# Finding the biaxial strain in the (110) plane that gives CsCaCl3 (cubic perovskite) a target density

Problem: find the biaxial strain in the (110) plane for which the density of CsCaCl3 (cubic perovskite) is 2.90 g/cm³, within 0.01 g/cm³. Method: calculations with PBE, carried out in VASP. We are restricted to runs at -3, -1.5, 0, +1.5 and +3 %.

At +1.5 %, the first calculation gives 2.79 g/cm³. The value so far is too low. Since stretching a crystal usually lowers its density, the next setting to try is 0 %, which gives 2.84 g/cm³. The linear estimate from the last two runs is about −1.8 %. The closest setting we can use is −1.5 %, and there the result is 2.89 g/cm³. This meets the target of 2.90 g/cm³ within the tolerance, and the search ends.